**Target density for Zr3HfSe12 (Cm) and the strain along [010] under uniaxial stress that gets there**

This search looks for the strain along [010] under uniaxial stress giving Zr3HfSe12 (Cm) a density of 5.856 g/cm³, with a tolerance of 0.009 g/cm³. Each run is an rVV10 calculation in the unnamed plane-wave code. Runs can only be done at -3, -1.5, 0, +1.5 and +3 %. Nothing in between is available.

A first calculation at 0 % comes out at 5.879 g/cm³. +1.5 % was chosen next because stretching a crystal usually lowers its density and the last value was too high. It comes out at 5.836 g/cm³. Neither 0 % nor +1.5 % is close enough, although 5.856 g/cm³ lies between their results and no setting exists in between. The nearer of the two is +1.5 %, at 5.836 g/cm³. A linear estimate gives roughly +0.8 % for the target.